**Searching crystals of space group P4/nmm that contain nitrogen for a chosen bulk modulus**

The question: which of 10 crystals of space group P4/nmm that contain nitrogen has a bulk modulus of 337.4 GPa, within 6.0 GPa? The bulk modulus is calculated with PET-MAD-S 1.6 in UPET, for one candidate at a time. Earlier calculations give the formation energy of each candidate. They are listed below.

```
candidate	formation energy (eV/atom)
ThBrN	-2.314
YInN2	-0.987
CaPdBN	-1.063
TaNbN	-0.862
TiInN2	-0.819
ZrWN	-0.274
RuWN	-0.080
TaRuN	-0.732
HfTiN2	-1.941
VWN	-0.422
```

We use a rule from earlier results for crystals of space group P4/nmm that contain nitrogen. A higher formation energy usually comes with a higher bulk modulus. This guides the choice.

We begin with ThBrN. It gives 52.9 GPa.

The result is below the target. We move to RuWN, with a higher formation energy of -0.080 eV/atom. Its result is 336.8 GPa.

So this crystal is the one sought. We stop here.